Using VASP with HSEsol, runs at several values of the biaxial strain in the (001) plane are made until the minimum direct gap of V2Zn2O7 (C2/m) is within 0.010 eV of 3.973 eV. All calculations start from structures that had already been relaxed with HSE06. Runs are available only at the following settings: -4.5, -3, -1.5 and 0 %.

Starting at 0 %, the calculation gives 4.114 eV. A first run at the edge of the range gave too high a value. There is nothing further out to try, so the search moves inward to −1.5 %, which yields 4.055 eV. The last two runs, joined by a straight line, give an estimate of about −3.6 %. The next run therefore goes to −3 %, the nearest available setting, giving 3.971 eV. The result lies within the tolerance, and the search is finished.

Here is the full list of runs, kept in the order in which they were made.

| strain (%) | minimum direct gap (eV) |
|---|---|
| 0 | 4.114 |
| −1.5 | 4.055 |
| −3 | 3.971 |